I look among 8 films that contain nitrogen for one with an ionisation energy of 5.7 eV, within 0.1 eV. Each candidate is calculated separately with PBEsol+D3(BJ) in VASP 6.6.1. I took crystal structures that had already been relaxed with PBEsol.

Here is the band gap of each candidate, as known from previous calculations.

```
candidate,crystal structure,film,band gap (eV)
AlN(10-10),wurtzite,10.8 Å,2.6
AlGaAsN(11-20),P3m1,10.6 Å,0.3
Si2GeN4(001),P2_1/m,13.6 Å,3.1
In2AsN(11-20),P3m1,7.7 Å,0.4
ZnSiN2(11-20),P3m1,7.6 Å,1.1
MgGeN2(100),Pna2_1,13.7 Å,1.4
Si3N4(0001),P6_3/m,4.4 Å,1.2
AlBN2(11-20),P3m1,8.6 Å,2.7
```

Among films that contain nitrogen, earlier results show that a larger band gap mostly comes with a higher ionisation energy. So I use the band gap to decide which candidate to try. I begin the search with Si2GeN4(001) and obtain 7.3 eV. I need a lower value, so I go to a crystal with a smaller band gap. For ZnSiN2(11-20), with 1.1 eV, I get 5.2 eV. The last two results, joined by a straight line, point to a band gap of about 1.6 eV. I pick MgGeN2(100), the nearest remaining candidate with 1.4 eV, which gives 4.9 eV. Against the rule of thumb, MgGeN2(100) takes me further from the target. The band gap alone does not decide the result, and I go on. I need a higher value, so I go to a crystal with a larger band gap. For AlN(10-10), with 2.6 eV, I get 5.7 eV. This is the crystal I was after, which ends the search.